### Search for the uniaxial strain along z at which TiB2 (P6/mmm) reaches a target pressure

The pressure of TiB2 (P6/mmm) is to reach −2.3 GPa, within 0.4 GPa, by choice of the uniaxial strain along z. Runs use PBE in the unnamed plane-wave code. Calculations can be run at -3, -2.5, -2, -1.5, -1, -0.5, +0.5, +1, +1.5, +2, +2.5 and +3 % only.

The search starts at −2.5 %, with a result of 5.9 GPa. So far the result is too high, and because stretching a crystal lowers the pressure in it, the search moves to −0.5 %: 1.1 GPa. The last two runs, joined by a straight line, put the target at about +0.92 %. The run at +1 %, nearest available, gives −2.1 GPa. This meets the target within the tolerance. The search ends after three runs.